Here is the search for a band gap of 2.6 eV, within 0.1 eV, among 11 crystals that contain nitrogen. The band gap was calculated for one candidate at a time, with PBE in CP2K. The structures had already been relaxed with PBEsol before any of these calculations.

Here are the candidates with their mean atomic mass, which we already know:

| candidate | structure | mean atomic mass (u) |
|---|---|---|
| In3As2N | I-4m2 | 84.7 |
| ScAlN2 | Pm | 25.0 |
| AlGa2BN4 | Pm | 29.2 |
| Ti2WCN2 | P3m1 | 53.3 |
| Al2GaN3 | P3m1 | 27.6 |
| Al2B2PN3 | Amm2 | 18.6 |
| YAl2InN4 | P4/mmm | 39.2 |
| CrRu3N4 | P-6m2 | 51.4 |
| Zr3N4 | I-43d | 47.1 |
| ScAlGaInN4 | Imma | 39.1 |
| Si2GeN4 | R3m | 26.4 |

Within crystals that contain nitrogen, earlier results point to a smaller band gap for those with a higher mean atomic mass in most cases, so I used that as a guide. The first candidate was Zr3N4, with a band gap of 1.5 eV. The value falls short, which calls for a lower mean atomic mass. AlGa2BN4, with 29.2 u, gave 2.6 eV. So this is the crystal in question, and the search ended after two runs.